Goal: among 9 crystals that contain cadmium, one with an effective electron mass of 0.27 mₑ, within 0.02 mₑ. I run PBE in VASP on the candidates one after the other. Earlier calculations give the following band gaps for the candidates:

| candidate | structure | band gap (eV) |
|---|---|---|
| Mg3Cd5SeS7 | R3m | 1.37 |
| Mg2ZnCdTe4 | Pm | 1.39 |
| MgCd3S4 | P-43m | 1.57 |
| Be2CdHgSe4 | P3m1 | 0.60 |
| BaCdSO | R3m | 1.60 |
| Cs2CdFeGe6N6 | Fm-3m | 1.53 |
| Cd2PbSe2S | Imm2 | 1.55 |
| CaCdC2O6 | P2_1/c | 3.61 |
| CaMgCdS3 | P-62m | 1.59 |

Previous results for crystals that contain cadmium link a larger band gap with a larger effective electron mass in most cases, and I choose the next candidate with that in mind. I started with CaCdC2O6 and got 0.82 mₑ. Above target. Next candidate: CaMgCdS3, band gap 1.59 eV, which is smaller. It gives 0.26 mₑ. This is within tolerance, so the search ends here after two runs.